Looking through crystals that contain phosphorus for the target effective electron mass

Task: among 13 crystals that contain phosphorus, locate one whose effective electron mass lies within 0.020 mₑ of 0.411 mₑ. Each candidate gets its own LDA calculation in CP2K.

For each candidate, the band gap is already known from earlier calculations. The table collects these values.

| candidate | band gap (eV) |
|---|---|
| Zn2SiGeP4 (Pc) | 1.0 |
| Al2Ga4As3P3 (Cm) | 1.1 |
| Al4GaAsP4 (R3m) | 1.3 |
| Al5Sb2As2P (Cm) | 0.9 |
| Ga4As3P (Pmm2) | 0.7 |
| Zn2SiGeP4 (I-4) | 1.1 |
| Al4SbAsP2 (Pmm2) | 0.5 |
| InPO4 (Pnma) | 3.0 |
| Al4As3P (P-43m) | 1.4 |
| BPS4 (I-4) | 2.0 |
| In6AsP5 (P-4m2) | 0.3 |
| AlIn2AsP2 (I-4m2) | 0.8 |
| Ge2SnPb3P6 (P31m) | 0.4 |

Earlier results for crystals that contain phosphorus show that those with a larger band gap mostly have a larger effective electron mass. This guides the choice of candidates. First candidate: Zn2SiGeP4 (I-4). Its effective electron mass comes out at 0.557 mₑ. That is too high, so we move to a crystal with a smaller band gap: AlIn2AsP2, at 0.8 eV. It gives 0.077 mₑ. Linear estimate: a band gap of about 1.0 eV. Nearest remaining candidate: Zn2SiGeP4 (Pc) (1.0 eV). Result: 0.415 mₑ. That matches 0.411 mₑ, and the search ends with this crystal after three runs.